For Li2ZrWO6 (R3), the biaxial strain in the (0001) plane is sought at which the volume per atom comes to 11.06 Å³, with a tolerance of 0.01 Å³. Each run is a MACE-MPA-0 calculation in MACE. Calculations are available only at -1.5, -1, -0.5 and 0 %.

The search starts at -0.5 %, where the result is 11.21 Å³.
It is known that stretching a crystal usually gives it more volume. Given a result that is too high, the search continued with -1 %, which gave 11.13 Å³.
A straight line through the last two runs reaches the target at about -1.44 %. The nearest available setting is -1.5 %, which gives 11.06 Å³.
This meets the target 11.06 Å³ within the tolerance, and no further run is needed.